# Picking from crystals of space group P-4m2 the crystal closest to a target band gap

Which of these 11 crystals of space group P-4m2 has a band gap of 0.70 eV, within 0.06 eV? We find out by calculating one candidate after another with PBE in FLEUR. The table lists the known mean atomic mass of each candidate.

```
candidate	mean atomic mass (u)
Cd2SeS	83.96
ScInCdC2	59.24
Li2ZnCdP2	42.27
GeC3	27.17
YGaN2	46.66
InBN2	38.41
Al2GaInP4	45.30
SnC3	38.69
SiC3	16.03
HgZnTe2	130.29
Mn2Co2SbAs	70.74
```

Earlier results on crystals of space group P-4m2 link the two properties. Where the mean atomic mass is higher, the band gap is mostly smaller, and this guides which candidate to try.

We start with SnC3, which gives 0.24 eV. The result is below the target, so we move to a lower mean atomic mass. SiC3 has 16.03 u and gives 1.35 eV. Linear estimate from the last two results: a mean atomic mass of about 29.30 u. The closest remaining candidate is GeC3 (27.17 u). Result: 1.39 eV. The rule of thumb fails for GeC3: its result moves away from the target. The mean atomic mass is not the whole story, and we keep going. Since that is too high, we pick a crystal with a higher mean atomic mass, namely InBN2 at 38.41 u. It gives 0.69 eV. That fits, so the search stops with this crystal after four runs.